### Which biaxial strain in the (100) plane gives GeSe (Pnma) the wanted in-plane stress

Goal: an in-plane stress of -1.013 GPa for GeSe (Pnma), within 0.200 GPa, by choice of biaxial strain in the (100) plane. The runs are done with rVV10 in the unnamed code. Only the settings -2, -1, +1 and +2 % are available for runs.

Starting at -2 % gives -2.010 GPa. So far the result is too low. We know that more stretching needs more tensile stress. This points to +1 % as the next setting, which gives 0.811 GPa. Fitting a straight line to the last two results puts the target near -0.9 %. The run at -1 %, the nearest setting, gives -0.937 GPa. The result lies within the tolerance, and the target of -1.013 GPa is met after three runs.

All runs from this section are collected in the following table in the order they were carried out.

```
strain (%)	in-plane stress (GPa)
-2	-2.010
1	0.811
-1	-0.937
```